We want a volume per atom of 16.65 Å³ for Na2LiSc3S6 (P2/m), within 0.20 Å³. The setting to change is the pressure. All runs are PBE calculations in VASP. We can only run the calculation at 0, 5, 10 and 20 GPa. No other settings are available.

The first run, at 0 GPa, gives 18.64 Å³.

So far the result is too high. Because pressure lowers the volume per atom, the next setting is 10 GPa. It gives 16.65 Å³.

This meets the target. The search is over after two runs.